Which biaxial strain in the (111) plane gives AlAs (zinc blende) the density we want

Take AlAs (zinc blende). Which biaxial strain in the (111) plane gives it a density of 3.658 g/cm³, to within 0.008 g/cm³? We'll find out by running PBE in ABINIT 10.8.3. We can't pick any setting we like. We can run at -1, 0, +1 and +2 %, and only there.

The first run is at 0 %, and it gives 3.599 g/cm³.

Our value is too low. Because stretching a crystal usually lowers its density, the next step is −1 %. It gives 3.654 g/cm³. That is within the tolerance. We stop here.